The pressure at which the lattice parameter c of NaLaZr2O6 (P4/mmm) reaches 8.269 Å within 0.009 Å is sought. It is determined by PBE calculations with the unnamed plane-wave code. Calculations can be carried out only at 0, 4, 8, 12 and 16 GPa.

At 16 GPa, a value of 8.186 Å is obtained. It is known that pressure usually shortens the lattice parameters. With the current value too low, 12 GPa was therefore chosen next, and 8.226 Å was obtained.

Linear estimation from the last two runs gives about 7.7 GPa. The run is made at 8 GPa, the closest available, with the result 8.269 Å. With this, 8.269 Å is matched within the tolerance after three runs, and the search is closed.